Among 9 crystals that contain oxygen, a crystal with a bulk modulus of 219 GPa, within 7 GPa, is sought. Calculations with PBEsol in VASP 6.6.1 are carried out for one candidate after another. Values of the formation energy from earlier calculations are given below for all candidates.

| candidate | formation energy (eV/atom) |
|---|---|
| NbAlO4 (Pbcn) | -2.930 |
| HfTiO4 (I4_1md) | -3.368 |
| Sr3VO4 (Pm-3m) | -2.320 |
| YVO4 (I4_1/amd) | -3.128 |
| SnSiO4 (I4_1md) | -2.170 |
| Ba2MnCrO6 (P4/mmm) | -2.315 |
| KLuSn2O6 (P4/mmm) | -2.099 |
| Ca4Bi2O (I4/mmm) | -1.580 |
| ZnGeO2 (Pm) | -1.220 |

In the earlier results for crystals that contain oxygen, the bulk modulus was mostly lower for crystals whose formation energy is higher. This trend guided the order in which candidates were examined.

For the first candidate, Sr3VO4, a value of 107 GPa is found.

A crystal with a lower formation energy is required, as the last value is too low. HfTiO4, whose formation energy is -3.368 eV/atom, yields 223 GPa.

The target of 219 GPa is matched within the tolerance by this crystal, and the search was closed after two runs.